Finding the biaxial strain in the (111) plane that gives Mg4TeSe3 (Pm-3m) a chosen in-plane stress

Calculations with HSE06 in VASP 6.6.1 are used to find out at which biaxial strain in the (111) plane the in-plane stress of Mg4TeSe3 (Pm-3m) equals 2.621 GPa, within 0.300 GPa. Only the following settings are available for runs: -2, -1, +1 and +2 %.

Starting at -2 %, we find -2.837 GPa. Here more stretching needs more tensile stress. With the value so far too low, that places the next run at +1 %, and the result there is 1.271 GPa. Drawing a straight line through the last two results, we expect the target near +2.0 %. We run at +2 %, the closest setting available, and obtain 2.451 GPa. This result is close enough to the target of 2.621 GPa, and we stop here after three runs.

For reference, all runs are collected in the following table in the order they were made.

| strain (%) | in-plane stress (GPa) |
|---|---|
| -2 | -2.837 |
| 1 | 1.271 |
| 2 | 2.451 |